**Finding the pressure at which BAs (zinc blende) reaches a target Poisson's ratio**

The Poisson's ratio of BAs (zinc blende) is to be brought to 0.182, within 0.003, by choosing the pressure. The calculations use Quantum ESPRESSO 7.5 with PBEsol. Calculations can be done at 0, 4, 8, 12 and 16 GPa and at no other setting.

A first calculation at 0 GPa yields 0.148. A value that is too low at the outermost setting leaves a single direction open. The search therefore continues with 8 GPa and obtains 0.182. With this value the target of 0.182 is met, and no further run is needed.